I looked for the thickness of a film with (11-20) faces that brings the electron affinity of Al2AsP (R3m) to 4.77 eV, within 0.02 eV, using LDA in SIESTA. The crystal structures were relaxed beforehand with a different method, PBEsol. Only 5.9, 9.9, 13.8 and 17.8 Å are available as settings for the runs, so intermediate values can't be checked directly.

The first setting tried is 5.9 Å, which gives 5.24 eV. That first value was too high, and because it came from the setting at the edge of the range, there's just one direction left to try. 13.8 Å came next and gave 4.70 eV. The target lies between the results at 5.9 Å and 13.8 Å, so the next run is at 9.9 Å, in between. It gives 4.76 eV. That sits within the tolerance of the target, so no further runs are needed. Total: three runs.

Here are all the runs described above, in the order I ran them:

| thickness (Å) | electron affinity (eV) |
|---|---|
| 5.9 | 5.24 |
| 13.8 | 4.70 |
| 9.9 | 4.76 |